We want to know at which pressure the density of Hf5SiN8 (I-4) reaches 9.645 g/cm³, within 0.030 g/cm³. We answer this with PBE calculations in VASP 6.6.1. Runs are available at 0, 2, 4 and 8 GPa and at no other settings.

The search opens with a run at 0 GPa, which gives 9.326 g/cm³. The value obtained so far is too low. Since pressure raises the density, the next run uses 2 GPa, which gives 9.480 g/cm³. Drawing a straight line through the last two points puts the target near 4.1 GPa. We run the closest available setting, 4 GPa, and obtain 9.627 g/cm³. That is within the tolerance, and the search stops here, after three runs in total.